Among crystals that contain molybdenum: a crystal with a target density of states at the Fermi level

Here, 11 crystals that contain molybdenum are candidates. One of them should have a density of states at the Fermi level of 0.86 states/eV per atom, within 0.04 states/eV per atom. The candidates are calculated one by one with PBE, using CP2K. Earlier calculations give the following values of volume per atom for the candidates.

```
candidate	structure	volume per atom (Å³)
TiNbMo2	Heusler	16.436
MoSi2	I4/mmm	13.602
WMoC2	P3m1	12.657
TaMo	Cmmm	16.826
NbMo	Cmmm	16.968
IrMoO6	P4/mmm	13.652
TaW2MoCN3	P3m1	10.439
RuMoSi	P-62m	14.201
NbNiMo2	Heusler	15.205
TaCr2MoCN3	P3m1	9.429
TiMo	Cmmm	16.027
```

The choice is guided by earlier results for crystals that contain molybdenum. In these, a larger volume per atom mostly went with a higher density of states at the Fermi level.

The search begins with RuMoSi. It gives 1.23 states/eV per atom. Too high a value is found. Next comes MoSi2, whose volume per atom is smaller, at 13.602 Å³. The result is 0.08 states/eV per atom. The target is placed at a volume per atom of about 14.008 Å³ by a straight line. The nearest candidate left is IrMoO6, with 13.652 Å³. It gives 0.37 states/eV per atom. Among the untried candidates, none has a volume per atom between 13.652 Å³ and 14.201 Å³. This interval is where the wanted crystal is expected, given the results so far and the search rule. The search is therefore ended without a hit. The closest value was 1.23 states/eV per atom, for RuMoSi.